Calculations with VASP, using PBE, are employed to determine the biaxial strain in the (0001) plane at which the mean nearest-neighbour distance of V4AlC3 (P6_3/mmc) equals 2.148 Å to within 0.002 Å. Calculations are, however, available only at 0, +1.5, +3 and +4.5 %, so the answer must be drawn from these settings alone.

At 0 %, the calculation yields 2.122 Å.

+1.5 % is the setting taken next. The reasoning is straightforward: the value is at present too low, and stretching a crystal usually moves its atoms apart. At +1.5 % the calculation gives 2.135 Å.

A linear estimate from the last two points places the target near +3.0 %, so the next run is at +3 %, the closest setting available. It gives 2.148 Å.

This falls within the tolerance, and the search concludes after three runs.